Screening crystals of space group P4mm for a prescribed density

We search 11 crystals of space group P4mm for a density of 8.10 g/cm³, allowing a tolerance of 0.30 g/cm³. Each candidate is treated individually with UPET at the PET-OMat-S level.

The candidates and their known mean atomic mass are listed as follows.

```
candidate,mean atomic mass (u)
NbAlRhW,101.7
MnNi4Pd2Pt,87.2
Fe5Co6CuPt2,77.6
Ag4SbAs,104.7
CuAgIrRu,116.2
TiCoCuPd,69.2
TiTaNb2N4,58.8
TaIrRuGe,136.7
Ag2PtIr3,164.6
Ti2CoCu,54.6
Ca2Hg2SbAs,113.0
```

For crystals of space group P4mm, prior data suggest that the mean atomic mass and the density rise together: a higher mean atomic mass mostly coincides with a higher density. This relation is used to guide the search. For the first candidate, Fe5Co6CuPt2, the calculation yields 10.67 g/cm³. The result being too high, the search proceeds to Ti2CoCu, whose mean atomic mass of 54.6 u is lower. It returns 6.57 g/cm³. A linear estimate from the two most recent results suggests a mean atomic mass of approximately 63.2 u. The nearest remaining candidate is TiTaNb2N4, with 58.8 u, which yields 9.15 g/cm³. We report a negative outcome for this search. The available results, together with the rule used to guide it, place the mean atomic mass of the wanted crystal between 54.6 u and 58.8 u. No candidate that remains untested falls in this window. Among the crystals evaluated, TiTaNb2N4 came closest, with 9.15 g/cm³.